# Screening crystals of two elements for a chosen minimum direct gap

Among 16 crystals of two elements, one with a minimum direct gap of 1.6 eV, within 0.2 eV, is sought. Candidates are calculated one at a time with TASK in VASP. The crystal structures come from an earlier relaxation with HSE06. For all candidates the mean atomic mass is known beforehand:

```
candidate	structure	mean atomic mass (u)
WO3	ReO3 type	58.0
ZnTe	P6_422	96.5
InI	Cmcm	120.9
CdTe	zinc blende	120.0
BaO2	I4/mmm	56.4
MgO	rock salt	20.2
HfSe2	Pca2_1	112.1
BP	zinc blende	20.9
SnO2	rutile	50.2
PbTe	rock salt	167.4
TiO2	I4_1/amd	26.6
BaO	NiAs type	76.7
HfS2	Pca2_1	80.9
HfO2	Pca2_1	70.2
BN	zinc blende	12.4
SnO2	fluorite	50.2
```

The choice is guided by earlier results for crystals of two elements: where the mean atomic mass is higher, values of minimum direct gap are mostly lower.

The first candidate is HfSe2, with a minimum direct gap of 2.0 eV. The value is too high, so CdTe is tried next for its higher mean atomic mass of 120.0 u. It gives 1.9 eV. This is above the target. A candidate with a higher mean atomic mass should help, and InI has one, at 120.9 u. Its result is 2.6 eV. Moving to InI took the result away from the target, so the mean atomic mass is only a rough guide. The search goes on. Being too high, the result led to the choice of PbTe, a crystal with a higher mean atomic mass of 167.4 u, which yielded 1.7 eV. The search therefore ends here with the crystal sought.